We search 14 crystals that contain antimony for a formation energy of −0.2968 eV/atom, allowing 0.0070 eV/atom either way. One candidate at a time, the formation energy is calculated with PBEsol+D3 in SIESTA 5.4.2.

From earlier calculations, we already know the volume per atom of each candidate. The table below lists these values.

| candidate | volume per atom (Å³) |
|---|---|
| AlGaIn2Sb4 (Pmm2) | 31.535 |
| Al6SbAs2P3 (Cm) | 22.470 |
| Ga6Sb2As3P (P1) | 24.089 |
| Ga6SbAs2P3 (Cm) | 22.222 |
| In6SbAs3P2 (Cm) | 28.178 |
| Al4Sb3As (I-42m) | 27.535 |
| Al2SbAs (P3m1) | 25.981 |
| Ga4Sb3As (I-42m) | 27.078 |
| AlIn4SbAs3P (P1) | 27.441 |
| Sb4TeSe3S2 (Cm) | 25.884 |
| Ga5Sb4As (Imm2) | 27.407 |
| In6Sb2As3P (Pmm2) | 29.584 |
| Ga2SbAs (P3m1) | 25.685 |
| In6SbAs2P3 (Cm) | 27.573 |

We can use what earlier results tell us about crystals that contain antimony. In these, the ones with a larger volume per atom mostly also have a higher formation energy, and this steers the search.

Our first calculation is for Ga2SbAs, with a result of −0.1794 eV/atom. That is too high, so next we take a crystal with a smaller volume per atom: Ga6SbAs2P3, whose volume per atom is 22.222 Å³. It gives −0.3010 eV/atom. With that, this crystal meets the target of −0.2968 eV/atom, and no further candidates need checking.